For TiN (rock salt), we look for the strain along [111] under uniaxial stress that brings the mean nearest-neighbour distance to 2.103 Å, within 0.001 Å. Each setting is calculated with PBEsol, using VASP. Only the following settings can be run: -2, -1, 0, +1 and +2 %.

At -2 % the result is 2.097 Å. So far the result is too low. From physics we know that stretching a crystal usually moves its atoms apart. Following that, the next run is at -1 %, which gives 2.100 Å.

The linear estimate from the last two runs is about 0.0 %. The nearest setting that can be used is 0 %. It gives 2.103 Å. Since this lies within the tolerance, the setting is accepted and the search ends.